## Screening of crystals of space group P4/mmm that contain copper for a specified volume per atom

Among 12 crystals of space group P4/mmm that contain copper, a crystal with a volume per atom of 25.8 Å³, within 0.5 Å³, was sought by calculating the volume per atom of one candidate after another with PBE in VASP 6.6.1.

The mean atomic mass of each candidate is already known and is listed in the following table.

| candidate | mean atomic mass (u) |
|---|---|
| GaCuTeSe | 84.96 |
| La2AlCu | 92.09 |
| Al5CuWMo | 59.78 |
| Ti4CuPd | 60.24 |
| CaCuSe2 | 65.39 |
| Cu6PdRhN2 | 61.86 |
| ZnCdCu2O4 | 46.11 |
| Fe6NiCu | 57.16 |
| AlCoCu2 | 53.25 |
| CuPd | 84.98 |
| Ca2CuSbO4 | 41.18 |
| AlNi6Cu | 55.34 |

In earlier results for crystals of space group P4/mmm that contain copper, the mean atomic mass and the volume per atom mostly rise together, and this relation guided which candidate came next. The search begins with Fe6NiCu, which gives 11.7 Å³. Too low a value calls for a higher mean atomic mass, so La2AlCu, with 92.09 u, follows and gives 26.0 Å³. This crystal is therefore the one that was sought, and the search ended there.